This search goes through 17 crystals that contain indium to find one with a minimum optical phonon frequency of 95 cm⁻¹, within 4 cm⁻¹. The minimum optical phonon frequency is calculated for one candidate at a time, using r2SCAN in the unnamed code.

For each candidate, the bulk modulus is already known from earlier calculations:

```json
[
  {"candidate": "In6AsN5", "structure": "P31m", "bulk modulus (GPa)": 118.8},
  {"candidate": "ScAlIn2N4", "structure": "P-42m", "bulk modulus (GPa)": 157.3},
  {"candidate": "Sc5InN6", "structure": "P-3m1", "bulk modulus (GPa)": 209.0},
  {"candidate": "AlGa2In3N6", "structure": "P31m", "bulk modulus (GPa)": 162.8},
  {"candidate": "InAu7O4", "structure": "C2/m", "bulk modulus (GPa)": 80.3},
  {"candidate": "GaInO3", "structure": "R32", "bulk modulus (GPa)": 202.0},
  {"candidate": "ScInN2", "structure": "P4/mmm", "bulk modulus (GPa)": 198.3},
  {"candidate": "Lu3InN4", "structure": "I4/mmm", "bulk modulus (GPa)": 183.9},
  {"candidate": "YGa2InO6", "structure": "P-3m1", "bulk modulus (GPa)": 188.7},
  {"candidate": "InCuSe2", "structure": "I-42d", "bulk modulus (GPa)": 61.1},
  {"candidate": "GaInAsN", "structure": "I2_12_12_1", "bulk modulus (GPa)": 96.4},
  {"candidate": "GaInS3", "structure": "R3c", "bulk modulus (GPa)": 80.8},
  {"candidate": "GaIn3Sb2P2", "structure": "Cmm2", "bulk modulus (GPa)": 56.3},
  {"candidate": "AgInTe2", "structure": "I-42d", "bulk modulus (GPa)": 41.6},
  {"candidate": "ScAlIn2O4", "structure": "P-3m1", "bulk modulus (GPa)": 139.6},
  {"candidate": "YIn2N3", "structure": "P-3m1", "bulk modulus (GPa)": 176.8},
  {"candidate": "Sc2InCuO4", "structure": "P-6m2", "bulk modulus (GPa)": 138.3}
]
```

In earlier results for crystals that contain indium, the crystals with a higher minimum optical phonon frequency were mostly the ones with a higher bulk modulus, so we use the bulk modulus to guide the search.

1. The first candidate, GaInS3, gives 63 cm⁻¹.
2. That is too low. The next candidate, In6AsN5, has a higher bulk modulus (118.8 GPa) and gives 74 cm⁻¹.
3. From the last two results, a straight line suggests a bulk modulus of about 191.3 GPa. Among the remaining crystals, YGa2InO6 with 188.7 GPa is closest. It gives 94 cm⁻¹.

This crystal meets the target of 95 cm⁻¹ within the tolerance, and the search ends.